## Choice of biaxial strain in its plane for a target work function in VClO (single layer)

This entry determines, by PBEsol calculations in VASP, the biaxial strain in its plane at which VClO (single layer) attains a work function of 5.13 eV within 0.01 eV. Calculations can be done at -2, -1, 0, +1 and +2 % and at no other settings.

I start at 0 % and obtain 5.20 eV. This lies too high, but from one point I cannot tell which way the setting should move. A second run at +1 % gives 5.28 eV. A straight line through the last two runs reaches the target at about -0.9 %. The nearest setting available is -1 %, which gives 5.13 eV. This meets the target of 5.13 eV within the tolerance, so no further run is needed.